Mean nearest-neighbour distance of BeO (zinc blende) as a function of biaxial strain in the (111) plane

At which biaxial strain in the (111) plane does the mean nearest-neighbour distance of BeO (zinc blende) reach 1.6909 Å, within 0.0004 Å? Tersoff calculations in LAMMPS 22 Jul 2025 are used to find out. The accessible settings are limited to -1.6, -0.8, 0, +0.8 and +1.6 %.

A first calculation at 0 % returns 1.6888 Å. The search moves to +1.6 %, because the value is too low and stretching a crystal usually moves its atoms apart. The result there is 1.6910 Å. This meets the target within the tolerance, which ends the search. Interpolation between the runs puts the exact value of 1.6909 Å at about +1.527 %.